# Search for a target density among crystals of four elements

This section looks for a density of 7.18 g/cm³, to within 0.30 g/cm³, among 9 crystals of four elements. The density of each candidate is computed separately with PBEsol in VASP 6.6.1. The mean atomic mass of each candidate is already known and is listed below.

| candidate | structure | mean atomic mass (u) |
|---|---|---|
| HfNbW2C4 | Pmm2 | 86 |
| Mn2Al2SiGe | P4mm | 44 |
| B5SbAs2P2 | I-4m2 | 39 |
| AlGaAsN | P1 | 46 |
| BePb3SeS3 | R3m | 101 |
| AlCoPtRu2 | I4mm | 97 |
| Mg2ZrTiO6 | P4/mmm | 28 |
| ZrHf2Sn3N8 | C2/m | 65 |
| Al2Cu2Te3S | C2 | 74 |

Earlier results for crystals of four elements show that those with a higher mean atomic mass mostly have a higher density. This trend guides the choice of candidates.

1. We start with AlCoPtRu2, which gives 12.20 g/cm³.
2. The result exceeds the target. The next candidate therefore has a lower mean atomic mass: ZrHf2Sn3N8 (65 u), which gives 8.22 g/cm³.
3. Being above the target, this calls for a lower mean atomic mass. AlGaAsN, at 46 u, gives 4.73 g/cm³.

The search produced no match. Its rule and the results obtained narrow the required mean atomic mass to between 46 u and 65 u, and no candidate still untested lies in that range. Of the crystals computed, ZrHf2Sn3N8 gave the closest value, 8.22 g/cm³.